**The band gap of MgO (rock salt) as a function of biaxial strain in the (001) plane**

The aim of this series is to determine at which biaxial strain in the (001) plane the band gap of MgO (rock salt) reaches 5.824 eV, within 0.020 eV. Calculations with LAK in VASP 6.6.1 are used to answer this. Runs are possible at -1.6, -0.8, 0, +0.8 and +1.6 % and at no other settings.

The initial run was made at 0 % and produced 5.946 eV. The value exceeds the target, but from one run it cannot be told which way to go. A second calculation at -0.8 % was carried out for this reason and yielded 6.046 eV. A linear estimate from the last two results places the target at about +0.98 %. The run was made at +0.8 %, the closest setting available, and yielded 5.817 eV. This lies within the tolerance of the target, and the search is concluded after three runs.